The question is which of 11 sheets that contain arsenic has an ionisation energy of 5.519 eV, within 0.060 eV. I calculated the ionisation energy for one candidate at a time, with PBE+D3(BJ) in VASP. From earlier calculations we have the band gap for each candidate:

```json
[
  {"candidate": "SbAsTe2S", "form": "single layer", "band gap (eV)": 0.828},
  {"candidate": "As2Te3", "form": "4 layers", "band gap (eV)": 0.433},
  {"candidate": "GeAsSe", "form": "3 layers", "band gap (eV)": 1.556},
  {"candidate": "SbAsI6", "form": "single layer", "band gap (eV)": 2.048},
  {"candidate": "As2O3", "form": "3 layers", "band gap (eV)": 3.642},
  {"candidate": "As2S3", "form": "single layer", "band gap (eV)": 2.166},
  {"candidate": "AsPO4", "form": "single layer", "band gap (eV)": 4.353},
  {"candidate": "BiAsN2F2", "form": "single layer", "band gap (eV)": 2.333},
  {"candidate": "Ge2AsP", "form": "single layer", "band gap (eV)": 1.556},
  {"candidate": "Bi4AsTe4Cl", "form": "single layer", "band gap (eV)": 0.287},
  {"candidate": "ScAsS3", "form": "single layer", "band gap (eV)": 1.359}
]
```

For sheets that contain arsenic, earlier results link the two properties. Those with a larger band gap mostly have a higher ionisation energy. I picked candidates on that basis.

As2O3 came first. Its ionisation energy is 6.045 eV. The value is too high. Next came BiAsN2F2, with a smaller band gap of 2.333 eV. That gives 6.051 eV. BiAsN2F2 took the result further from the target. That shows the band gap is only a rough guide. To bring the value down, a candidate with a smaller band gap was needed. The choice was GeAsSe, at 1.556 eV, and its result was 5.519 eV. That matches the target of 5.519 eV. The search ends with this crystal, after three runs.